The aim was to find, among 10 crystals of three elements, a crystal with a formation energy of −0.59 eV/atom within 0.06 eV/atom. Calculations used SevenNet-0+D3(BJ) in SevenNet, one candidate after another.

The table gives the mean atomic mass, known beforehand for all candidates.

| candidate | structure | mean atomic mass (u) |
|---|---|---|
| Sb4Se5S | Pmn2_1 | 91 |
| ZrTiCl8 | P2 | 42 |
| MgZn5O6 | C2 | 37 |
| AlIn4P5 | R3m | 64 |
| Zn2PI | R3m | 72 |
| RbAuBr3 | C2/m | 104 |
| Ga4TeSe3 | P2/m | 80 |
| MgZnO2 | I4_1/amd | 30 |
| In4Se3S3 | P2/m | 79 |
| CdHg5Se6 | Pm | 132 |

Earlier results for crystals of three elements show that those with a higher mean atomic mass mostly have a higher formation energy. We used this to guide the choice. The first calculation, for MgZnO2, gives −2.14 eV/atom. The result falls short of the target. Sb4Se5S, with its higher mean atomic mass of 91 u, gives −0.31 eV/atom. A straight line through the last two results puts the target at a mean atomic mass of about 82 u. Of the remaining candidates, Ga4TeSe3 comes nearest (80 u). It gives −0.51 eV/atom. A linear estimate places the target near a mean atomic mass of 76 u. The closest remaining candidate is In4Se3S3, with 79 u, which gives −0.59 eV/atom. This is the crystal that was sought.